Determination of the biaxial strain in the (001) plane yielding a specified mean nearest-neighbour distance for LaScAl2O6 (Imm2)

The question is at which biaxial strain in the (001) plane the mean nearest-neighbour distance of LaScAl2O6 (Imm2) comes to 1.946 Å, within 0.001 Å. It was answered by calculations with r2SCAN using VASP. Results can be obtained at -1.6, -0.8, 0, +0.8 and +1.6 %, and at no other settings.

The calculation at 0 %, the first of the series, gave 1.961 Å. The result up to this point was too high. This, together with the fact that stretching a crystal usually moves its atoms apart, led to -0.8 % being calculated next, and 1.954 Å was obtained. According to a straight line through the two latest results, the target lies at about -1.71 %. At -1.6 %, the nearest possible setting, 1.946 Å was obtained. The value agrees with the target of 1.946 Å within the tolerance, and the search was therefore stopped after three runs.

The calculations described above are collected in the table that follows, in the order in which they were made.

```
strain (%)  mean nearest-neighbour distance (Å)
0                                         1.961
-0.8                                      1.954
-1.6                                      1.946
```